FeNi (P4/mmm): the biaxial strain in the (001) plane that gives a maximum atomic spin moment of 2.557 μB within 0.006 μB is sought. Each run uses AM05 in SIESTA. Only -1, 0, +1 and +2 % are open for calculation.

The starting run, at −1 %, yields 2.505 μB.

Starting at an end of the range gave a value that was too low. That leaves settings on one side only. The next run uses +1 % and gives 2.574 μB.

The target lies between the results at −1 % and +1 %. Next run at 0 %: 2.543 μB.

0 % and +1 % are adjacent settings whose results enclose 2.557 μB. Neither is within tolerance, so the search stops without a match. 0 % is nearer, at 2.543 μB. By linear interpolation the target would be reached at about +0.5 %.